Determination of the biaxial strain in the (010) plane at which B5P3N2 (Imm2) attains a prescribed density

The aim is to find the biaxial strain in the (010) plane that brings the density of B5P3N2 (Imm2) to 3.023 g/cm³, within 0.008 g/cm³. This is done by a sequence of calculations with PET-OMAD-S in UPET 0.3.1. The settings open to calculation are restricted to 0, +1, +2 and +3 %.

At +2 %, the first run yields 3.079 g/cm³.
Because the current result is too high and stretching a crystal usually lowers its density, the search proceeds to +3 %. The value found there is 3.027 g/cm³.
The deviation from the target of 3.023 g/cm³ is within the tolerance, so the search stops here, after two runs in all.